The minimum direct gap of Zr3Hf2O10 (I4/mmm) depends on the biaxial strain in the (001) plane. Target: 3.049 eV, tolerance 0.040 eV. Each run is a PW91 calculation in SIESTA 5.4.2. Structures were not relaxed in these runs. They had been relaxed earlier with PBEsol. Runs are possible at 0, +1.2, +2.4 and +3.6 % only.

At 0 %, the first calculation gives 3.509 eV. Too high on the first run, which used an end setting. The remaining settings all lie on one side. Next: +2.4 %. Result: 3.027 eV. The target was 3.049 eV. This result is within the tolerance, so the search stops. An exact 3.049 eV would fall near +2.29 %, interpolated between runs.